This entry follows a search through 13 single layers for a band gap of 4.885 eV, within 0.200 eV. Each candidate is calculated in turn with LAK, using VASP. The mean nearest-neighbour distance of every candidate is already known from earlier calculations:

| candidate | mean nearest-neighbour distance (Å) |
|---|---|
| PbSe | 2.83 |
| LiBr | 2.51 |
| Zr2SeS3 | 2.60 |
| Sc2Pb2S5 | 2.74 |
| PtSeS | 2.44 |
| Pb2SeS | 2.74 |
| Sb2Te3 | 3.09 |
| BN | 1.45 |
| GeBiSbTeSe3 | 2.90 |
| GaP | 2.26 |
| CdCl2 | 2.68 |
| Bi2Se3 | 2.94 |
| AlSe | 2.46 |

The choice is guided by earlier results for single layers, where the band gap is mostly smaller when the mean nearest-neighbour distance is larger. We start with Sc2Pb2S5, which gives 1.283 eV. That is too low, so next comes a crystal with a smaller mean nearest-neighbour distance: GaP, at 2.26 Å. It gives 2.007 eV. Since that is too low, we pick BN, whose mean nearest-neighbour distance is smaller at 1.45 Å. Its result is 5.059 eV. So this is the crystal we were looking for.